Selection of a crystal with a given maximum zone-centre phonon frequency without LO shift from a set of crystals that contain copper

Calculations with PET-OMat-S in UPET 0.3.1 are used to find, among 9 crystals that contain copper, a crystal whose maximum zone-centre phonon frequency without LO shift equals 341.2 cm⁻¹ to within 10.0 cm⁻¹. Only one candidate is calculated at a time. For all candidates, the mean atomic mass is available beforehand. The values are listed below.

| candidate | structure | mean atomic mass (u) |
|---|---|---|
| InCo2CuO4 | C2/m | 45.03 |
| TiCoCu2 | P4mm | 58.47 |
| Al2Cu | CdI2 type | 39.17 |
| AlNiCu | Imm2 | 49.74 |
| CuAgSn | half-Heusler | 96.71 |
| NiCu2Ag3Sn2 | Amm2 | 93.35 |
| Cu2PbO3 | Cmmm | 63.71 |
| LiCuPbN2 | P-4m2 | 61.14 |
| Li2CuBr2Cl | P3m1 | 45.45 |

Among crystals that contain copper, earlier results indicate that the maximum zone-centre phonon frequency without LO shift is mostly lower where the mean atomic mass is higher. This trend was used in selecting candidates. The search is started with TiCoCu2, which gives 270.5 cm⁻¹. With the result below the target, AlNiCu is selected next for its lower mean atomic mass of 49.74 u. This yields 302.4 cm⁻¹. Since the value is too low, the search moves to a lower mean atomic mass. For Li2CuBr2Cl, with 45.45 u, 344.8 cm⁻¹ is obtained. As this value lies within the tolerance of the target, the search among the crystals was concluded with this candidate.